Th2CeO6 (Immm): setting the transverse strain by adjusting the strain along [001] under uniaxial stress

To find the strain along [001] under uniaxial stress at which Th2CeO6 (Immm) has a transverse strain of 0.52 % (within 0.05 %), I did a series of r2SCAN runs with the unnamed code. The set-up only allows runs at -1.6, -0.8, +0.8 and +1.6 %, so I can't check any intermediate values.

At +0.8 %, the starting point, the result was -0.28 %.

So far the value had come out too low. As a crystal that is stretched in one direction usually shrinks across it, the sensible next step was -1.6 %, and that run gave 0.51 %. That falls within the tolerance, so no further runs were needed.